### MgGa4CdO8 (F-43m): finding the biaxial strain in the (001) plane that gives a chosen density

Which biaxial strain in the (001) plane brings the density of MgGa4CdO8 (F-43m) to 5.510 g/cm³, within 0.007 g/cm³? Calculations with GFN1-xTB, carried out in tblite 0.8.0, settle this. The available runs are limited to -2, -1, 0, +1 and +2 %.

Starting at +1 %, we obtain 5.538 g/cm³. At this stage the value is too high. Because stretching a crystal usually lowers its density, the search moves to +2 %. The result is 5.509 g/cm³. The tolerance is satisfied. The search therefore ends.